The volume per atom of Hf2N (rutile) depends on the biaxial strain in the (001) plane. The setting at which it reaches 15.081 Å³, within 0.030 Å³, is located here by calculations with PBEsol in VASP. Only the settings 0, +0.75, +1.5 and +2.25 % are accessible to calculation.

A first calculation at 0 % yields 15.012 Å³. The next run uses +1.5 % and gives 15.348 Å³. This setting was chosen because the value so far was too low, and stretching a crystal usually gives it more volume. As 0 % and +1.5 % give results on opposite sides of the target, the next run is placed between them, at +0.75 %. Its result is 15.178 Å³. Between the adjacent settings 0 % and +0.75 % the result passes the target of 15.081 Å³, yet neither falls within the tolerance. Interpolating linearly gives about +0.31 % as the point where the target would be reached. Of the two, 0 % comes closest, at 15.012 Å³.